The volume per atom of In7Pd3 (Im-3m) depends on the strain along [001] under uniaxial stress. Target: 21.116 Å³, tolerance 0.020 Å³. Each run is a PBEsol calculation in VASP. The calculations cover -1.2, 0, +1.2 and +2.4 %. No other settings are available.

Start at 0 %. Result: 21.001 Å³. Current result: too low. From physics, stretching a crystal usually gives it more volume. So the search moves to +2.4 %. Result: 21.232 Å³. A straight line through the last two runs reaches the target at about +1.2 %. The nearest available setting is +1.2 %. It gives 21.114 Å³. That meets the target of 21.116 Å³ within the tolerance. No further runs are needed.